### A crystal with a given mean nearest-neighbour distance among crystals of space group C2/m that contain sulfur

Task: find which of 8 crystals of space group C2/m that contain sulfur has a mean nearest-neighbour distance of 2.762 Å within 0.020 Å, calculating the mean nearest-neighbour distance with PBE in CP2K for one candidate at a time.

The table gives the known mean atomic mass for every candidate.

| candidate | mean atomic mass (u) |
|---|---|
| Zr2HfSnS8 | 61 |
| S | 32 |
| Sn5SeS4 | 80 |
| K2LaLuS4 | 65 |
| Ge5Se3S2 | 66 |
| Ti5S8 | 38 |
| LiZr2S4 | 45 |
| Hg4SeS3 | 122 |

Earlier results for crystals of space group C2/m that contain sulfur show that those with a higher mean atomic mass mostly have a larger mean nearest-neighbour distance. This guides the choice.

1. The first candidate is LiZr2S4, with a mean nearest-neighbour distance of 2.585 Å.
2. Too low. Next is Ge5Se3S2, whose mean atomic mass is higher (66 u). Result: 2.758 Å.

So this crystal is the one sought.